Determination of the strain along [1-100] under uniaxial stress at which WMoSe2S2 (P-3m1) attains a specified density

This entry documents a search for the strain along [1-100] under uniaxial stress at which WMoSe2S2 (P-3m1) attains a density of 7.198 g/cm³ (tolerance 0.005 g/cm³), using r2SCAN+D3(BJ) in VASP 6.6.1. Results exist for the settings -1, -0.5, 0, +0.5 and +1 % only. Intermediate settings were not computed.

The run at 0 %, the first of the series, gives 7.242 g/cm³. As stretching a crystal usually lowers its density, and the value obtained so far was too high, the search continued with +1 %. The result was 7.197 g/cm³. This is within the tolerance, and the search ends here.